Which of 11 crystals that contain silicon has a band gap of 6.7 eV, within 0.2 eV? The band gap is calculated with MVS in VASP 6.6.1, one candidate at a time. The crystal structures were relaxed beforehand with r2SCAN. For every candidate the mean atomic mass is available beforehand:

```
candidate        structure  mean atomic mass (u)
ZrRuSi                Ima2                 73.46
Si2GeO6                 C2                 24.98
NiSiGe              P4/mmm                 53.14
Si3Ge4Sn               R3m                 61.69
NiSi2             fluorite                 38.29
NbRhSi        half-Heusler                 74.63
SiO2                 Fd-3m                 20.03
Si5SnN8                 Pm                 26.51
TaWMo2Si4Ge4          Imm2                 79.96
SiSn5N8                 Pm                 52.41
WSiO4                 Pmm2                 45.99
```

Within crystals that contain silicon, earlier data link a higher mean atomic mass with a smaller band gap in most cases. This guides the choice, and the rule is not applied beyond crystals that contain silicon.

The search begins with Si5SnN8, whose band gap comes out at 4.1 eV. Below target, so a lower mean atomic mass is needed. SiO2, at 20.03 u, gives 6.6 eV. With 6.6 eV, SiO2 meets the target of 6.7 eV.